### Search among crystals of space group I4/mmm that contain phosphorus for a crystal with a given elastic constant C13

Which of 10 crystals of space group I4/mmm that contain phosphorus has an elastic constant C13 of 43.4 GPa, within 1.0 GPa? I calculate the elastic constant C13 candidate by candidate with MACE-MPA-0 in MACE.

Known values of the formation energy, from earlier calculations, for each candidate:

```
candidate  formation energy (eV/atom)
CsTi2P2                        -0.804
AsP4                            0.372
ScCu2PS2                       -0.514
BaBe2P2                        -0.702
LaY3P4                         -1.601
La2P                           -0.977
CdFe4P4S                        0.098
Ti4CdP4S                       -0.656
GaNi7P2                        -0.453
CsV2P2                         -0.539
```

I guide the choice by a trend seen in earlier results for crystals of space group I4/mmm that contain phosphorus: those with a higher formation energy mostly have a higher elastic constant C13. I start with CdFe4P4S. Its elastic constant C13 comes out as 59.5 GPa. Since the result exceeds the target, I choose GaNi7P2, with a lower formation energy of -0.453 eV/atom. It yields 156.4 GPa. The result for GaNi7P2 moved away from the target, against the rule of thumb. The formation energy is clearly not all that counts. I continue the search. With the result above the target, I go to a lower formation energy and calculate LaY3P4 (-1.601 eV/atom). It gives 31.2 GPa. With the result below the target, I go to a higher formation energy and calculate La2P (-0.977 eV/atom). It gives 42.9 GPa. With this crystal the target is met, and I end the search after four runs.